Search over strain along [1-100] under uniaxial stress for W2Se3S (P3m1), target minimum direct gap 1.299 eV within 0.006 eV, using r2SCAN+rVV10 in VASP. Only -0.75, 0, +0.75 and +1.5 % are available as settings.

At −0.75 % the result is 1.380 eV. With the first run at an end of the range and its value too high, only one direction is left. Running 0 % gives 1.341 eV. A straight line through the last two runs reaches the target near +0.81 %. The nearest available setting is +0.75 %, which gives 1.300 eV. The target of 1.299 eV is met within tolerance, so the search stops here.